Searching crystals that contain magnesium for a chosen minimum direct gap

Among 11 crystals that contain magnesium, which one has a minimum direct gap of 2.677 eV (within 0.080 eV)? We compute candidates singly with LDA in CP2K. A relaxation with PBEsol provides the crystal structures used here. Each candidate comes with a known mean atomic mass, listed below.

```
candidate   structure  mean atomic mass (u)
MgZn4Hg3S8         Pm                    72
Mg6Te2SeS3       P3m1                    48
Mg2ZnHgS4          Cm                    55
MgGeO3           C2/m                    29
La2MgO4        I4/mmm                    52
MgZn3Cd2O6         Cm                    45
Mg2SiO4         P-3m1                    20
Mg2TiO4          Imma                    23
Mg2Zn3O5        I-4m2                    32
MgCdSn2O6      Pmn2_1                    47
MgZnGeSnO6         R3                    38
```

We let earlier results guide the choice: for crystals that contain magnesium, the minimum direct gap is mostly smaller where the mean atomic mass is higher.

Mg2Zn3O5 comes first. Its minimum direct gap is 1.286 eV. The result falls short of the target. Next comes Mg2SiO4, whose mean atomic mass is lower at 20 u, and it yields 4.517 eV. A linear estimate from the last two results suggests a mean atomic mass of roughly 27 u. The closest remaining candidate is MgGeO3 (29 u), which yields 2.371 eV. A straight line through the last two results places the target at a mean atomic mass of about 28 u. Among the remaining candidates, Mg2TiO4 comes nearest, with 23 u, and gives 2.658 eV. The result satisfies the target 2.677 eV, so the search ends here. It takes four runs.